Lattice parameter a of SnGeSiC (Pmm2) as a function of pressure

PBEsol calculations with SIESTA locate the pressure giving SnGeSiC (Pmm2) a lattice parameter a of 3.134 Å (tolerance 0.009 Å). The accessible settings are restricted to 0, 5, 10 and 15 GPa.

At 15 GPa, the result is 3.045 Å.
The current value is too low, and pressure usually shortens the lattice parameters. The search therefore moves to 5 GPa, with 3.116 Å.
Moving further in the same direction, to 0 GPa, yields 3.162 Å.
The search ends without a match. The target of 3.134 Å falls between the results for 0 GPa and 5 GPa, adjacent settings, yet neither is within tolerance. The nearest is 5 GPa (3.116 Å). Interpolating linearly, the target would be reached at about 3.0 GPa.